To find the strain along [0001] under uniaxial stress at which Li2NbBiO6 (R-3) attains a volume per atom of 11.007 Å³, within 0.004 Å³, we performed a series of PET-OMAD-S+D3(BJ) calculations with UPET 0.3.1. Since runs are possible only at -0.75, 0, +0.75 and +1.5 %, the answer is restricted to these values.

We began at 0 %, where the calculation yields 10.950 Å³.

It is known that stretching a crystal usually gives it more volume. As the current result was too low, this pointed to +1.5 % as the next setting, and the run there gave 11.010 Å³. The result is thus within the tolerance, and the search concluded after two runs in total.